### Selecting among crystals that contain indium by Debye temperature

Which of 9 crystals that contain indium has a Debye temperature of 635.45 K, within 20.00 K? We answer this by calculating the Debye temperature of one candidate after another with PBEsol in VASP. Earlier calculations give the mean nearest-neighbour distance for every candidate, as listed in the following table.

| candidate | structure | mean nearest-neighbour distance (Å) |
|---|---|---|
| InAuS2 | R-3m | 2.35 |
| GaIn3N4 | Cm | 2.05 |
| NaInSe2 | R-3m | 2.82 |
| ScAlIn2N4 | Cmmm | 2.18 |
| Li3In2CoO6 | C2/m | 2.01 |
| Y2Sc5InN8 | P4/mmm | 2.28 |
| In2SbP | P-4m2 | 2.64 |
| Al2In3P5 | R3m | 2.44 |
| Zn2Al3InO8 | R-3m | 1.95 |

Earlier results for crystals that contain indium link a larger mean nearest-neighbour distance to a lower Debye temperature in most cases, and the candidates are chosen accordingly. We start with GaIn3N4, which gives 414.58 K. Being below the target, the result calls for a smaller mean nearest-neighbour distance. The next candidate, Zn2Al3InO8 at 1.95 Å, gives 635.30 K. This crystal is therefore the one sought, found after two runs.